Which of 11 films that contain aluminium has an electron affinity of 4.00 eV within 0.06 eV? Candidates are calculated one after the other with HSE06 in VASP. The input structures were relaxed with PBE prior to this work. Values of band gap for each candidate, from earlier calculations, are listed below.

\begin{tabular}{lrrr}
\hline
candidate & crystal structure & film & band gap (eV) \\
\hline
AlGaPN(11-20) & P3m1 & 3.5 Å & 3.31 \\
Al3SbAsP(010) & Imm2 & 4.1 Å & 2.10 \\
AlPO4(001) & P2\_1 & 4.5 Å & 7.31 \\
YSc2AlN4(110) & – & 10 Å, Al at the surface & 1.46 \\
AlIn2SbAs2(11-20) & P3m1 & 4.4 Å & 2.17 \\
Sc2AlN3(10-10) & – & 8 Å, Sc at the surface & 1.61 \\
AlIn2AsP2(010) & Imm2 & 12.4 Å & 1.93 \\
InAlN2(11-20) & P3m1 & 8.3 Å & 2.01 \\
AlGa2As2N(010) & Imm2 & 7.7 Å & 0.90 \\
AlGa2SbAs2(100) & I-4m2 & 8.4 Å & 1.49 \\
HfAl2PbO6(11-20) & P-3m1 & 7.0 Å & 2.86 \\
\hline
\end{tabular}

Earlier results show that electron affinities of films that contain aluminium mostly fall as their band gaps rise. The choice of candidates follows this.

First run: HfAl2PbO6(11-20), with an electron affinity of 2.55 eV. Below target. Next is AlGa2As2N(010), with a smaller band gap (0.90 eV). Result: 3.97 eV. This meets the target of 4.00 eV, so the search ends with this crystal after two runs.